A search was undertaken among 9 crystals that contain scandium for a density of 5.684 g/cm³, within 0.100 g/cm³. Candidates are treated individually, with PBE in VASP. The mean atomic mass of each candidate is already known and is listed in the following table.

```
candidate,structure,mean atomic mass (u)
CsScMo2O8,P-3m1,41.48
ScZnAlPd,F-43m,60.93
GdScO3,P3m1,50.04
Sc3InN4,Pm-3m,38.21
ScZn3InO6,R3m,41.08
ScAlB2N4,Pm,18.70
ScAl4GaN6,Cm,25.55
ScGaGeTe4,I-4m2,99.67
ScInO3,P2/m,41.55
```

The choice among the candidates draws on earlier results for crystals that contain scandium, in which those with a higher mean atomic mass mostly also have a higher density. The first candidate is Sc3InN4, whose density comes out as 5.313 g/cm³. As the value is too low, the search moved to a higher mean atomic mass, taking CsScMo2O8 (41.48 u). The outcome was 3.295 g/cm³. Contrary to the guiding tendency, CsScMo2O8 led away from the target, which suggests that factors other than mean atomic mass play a part. Further candidates are examined below. Since the value falls short of the target, the next candidate was chosen with a higher mean atomic mass. This is ScGaGeTe4, at 99.67 u, and the result was 5.680 g/cm³. The result matches the target of 5.684 g/cm³, so this is the crystal that was looked for.